## Finding the pressure that gives MgO (rock salt) a chosen maximum zone-centre phonon frequency without LO shift

We want the maximum zone-centre phonon frequency without LO shift of MgO (rock salt) to come to 417.7 cm⁻¹, within 2.0 cm⁻¹, and ask which pressure achieves this. The answer comes from PBEsol calculations in SIESTA. We can carry out runs at 0, 1.5, 3 and 6 GPa and at no other settings.

Our first calculation is made at 0 GPa. It gives 394.6 cm⁻¹. Starting at an end of the range gave a value that was too low. That leaves a single direction to search in, and the next choice is 3 GPa. It yields 417.9 cm⁻¹. This meets the tolerance, and no further runs are needed. For exactly 417.7 cm⁻¹, interpolation between the runs suggests a setting of about 2.97 GPa.